Among 12 crystals of space group Im-3m, we look for a maximum atomic spin moment of 1.76 μB, with a tolerance of 0.20 μB. The maximum atomic spin moment is calculated with PBE+U in VASP, one crystal after another. For each candidate the volume per atom is already known from earlier calculations:

| candidate | volume per atom (Å³) |
|---|---|
| Cr3AsF12 | 15.30 |
| Cs4Co3NiF12 | 15.60 |
| Gd4RhIr6Ge6 | 17.92 |
| Gd3Al2Co6 | 16.29 |
| Gd3Cd6Ag2 | 24.25 |
| Rb4Mn3ZnF12 | 15.68 |
| Ni3BiF12 | 15.95 |
| K4Mn3ZnF12 | 15.12 |
| Mn3SbF12 | 16.87 |
| Na4Mn3ZnF12 | 14.45 |
| Rb4ZnNi3F12 | 14.24 |
| Gd4Ga6In6Ni | 21.90 |

Earlier work on crystals of space group Im-3m shows that their maximum atomic spin moments mostly grow with their volumes per atom, so the volume per atom of a candidate is a fair guide to its maximum atomic spin moment. We start with Mn3SbF12, which gives 4.46 μB. This is too high, so we go to a crystal with a smaller volume per atom: Rb4ZnNi3F12, whose volume per atom is 14.24 Å³. It gives 1.84 μB. This crystal meets the target of 1.76 μB, so the search stops after two runs.